The following question is considered: at which biaxial strain in the (001) plane is a density of 8.821 g/cm³ obtained for MnCo3 (P4/mmm), within 0.010 g/cm³? It is answered by calculations with PBEsol in VASP. The settings open to calculation are restricted to -2, -1, 0, +1 and +2 %.

A value of 8.769 g/cm³ results from the first run, at 0 %.

Because the current result is too low and stretching a crystal usually lowers its density, the search proceeds to −1 %. The value found there is 8.824 g/cm³.

This value lies within the tolerance of the target, so the search is concluded after two runs.

Interpolated between the runs, the setting for exactly 8.821 g/cm³ is about −0.95 %.